We want the band gap of Ba2ZrSnO6 (P4/mmm) to come to 2.19 eV, give or take 0.01 eV, and we look for the biaxial strain in the (001) plane that does this. Each run is a PBEsol calculation in Quantum ESPRESSO. Keep in mind that runs are possible only at -0.5, 0, +0.5 and +1 %.

Our first calculation is at -0.5 %. It gives 2.32 eV. The first run used a setting at one end of the range, and its value came out too high. That leaves only settings on one side, so the next run uses +0.5 %, which gives 2.24 eV.

The linear estimate from the two latest results is about +1.13 %. The closest setting to that is +1 %, which gives 2.19 eV. This matches the target of 2.19 eV within the tolerance, so the search stops after three runs.